Suppose we want the lattice parameter a of TiO2 (rutile) to be 4.77 Å, within 0.01 Å. At which share of Ti replaced by Sn does this happen? We find out through calculations with PBEsol, run in VASP. Only 0, 25, 50, 75 and 100 % are available as settings for the runs, and any answer must be chosen from among them.

The first run is made at 25 % and gives a value of 4.65 Å. The value falls short of the target, but we need a second point to see the trend. At 75 % we obtain 4.73 Å. From a linear estimate based on the latest two runs, the target should be reached at about 100 %. We choose 100 % as the nearest setting and obtain 4.77 Å. This is close enough to 4.77 Å to count as a match, so no further runs are needed. In total we made three runs.